The task is to find, among 8 crystals of space group F-43m, one with a band gap of 5.21 eV (within 0.20 eV). Candidates are calculated one by one using r2SCAN in VASP. The structures come from an earlier relaxation with PBEsol. Already known for all candidates is the mean atomic mass, listed below.

```
candidate,mean atomic mass (u)
ZnSO4,27
CsNaGeBr6,79
Li2GaPt,70
LaGdPt4,179
TiCuPbH6,36
CsRbInAgI6,120
HfGeO4,53
BaNaZrBiO6,56
```

In earlier results for crystals of space group F-43m, the band gap was mostly smaller where the mean atomic mass was higher. This helps decide which candidate to try.

First up is CsRbInAgI6, with a band gap of 0.00 eV. That is too low, so next is a crystal with a lower mean atomic mass. This is ZnSO4, at 27 u, and it gives 5.20 eV. This is the crystal we were looking for, so the search stops here.